**Screening crystals that contain zirconium for a given density**

This section searches 9 crystals that contain zirconium for a density of 7.87 g/cm³ within 0.10 g/cm³, calculating one candidate after another with PBEsol in ABINIT 10.8.3. Known mean atomic mass of the candidates:

| candidate | mean atomic mass (u) |
|---|---|
| ZrC (NiAs type) | 51.62 |
| ZrS2 (CdI2 type) | 51.78 |
| ZrH2 (fluorite) | 31.08 |
| Zr2CN (R-3m) | 52.12 |
| ZrSnTe (P4/nmm) | 112.51 |
| ZrS3 (P2_1/m) | 46.85 |
| ZrC (rock salt) | 51.62 |
| ZrTiN2 (R-3m) | 41.78 |
| ZrTiN2 (P4/mmm) | 41.78 |

Rule from earlier results, limited to crystals that contain zirconium: a higher mean atomic mass mostly goes with a higher density. This rule guides the choice.

1. ZrS3 is calculated first. Its density is 3.77 g/cm³.
2. Since the value lies below the target, ZrSnTe is chosen for its higher mean atomic mass of 112.51 u. It yields 7.88 g/cm³.

This is the crystal sought. The search is complete after two runs.